Target: a band gap of 2.48 eV, within 0.20 eV. Candidates: 8 crystals of three elements. Each is calculated in turn with GLLB-SC in GPAW. Structures had been relaxed with PBE+D3(BJ) before these calculations. Known mean atomic mass of the candidates:

```
candidate  structure  mean atomic mass (u)
ZrZnI6            R3                   115
KNbCl6         F-43m                    43
W2SeS3          P2/m                    90
ZrIN            Pmmn                    77
MgCdCl4         P2/m                    46
Zn2AsBr           P2                    71
HfSeS           P3m1                    97
ZrHfCl8           P2                    55
```

Among crystals of three elements, a higher mean atomic mass has mostly gone with a smaller band gap in earlier results. The choice follows this trend. First: ZrHfCl8. Result: 6.06 eV. That is too high, so the next candidate has a higher mean atomic mass: W2SeS3, at 90 u. It gives 1.26 eV. By a straight line through the two latest results, the target lies near a mean atomic mass of 81 u. ZrIN, at 77 u, is nearest and gives 2.62 eV. The result lies within the tolerance, so this is the crystal being sought.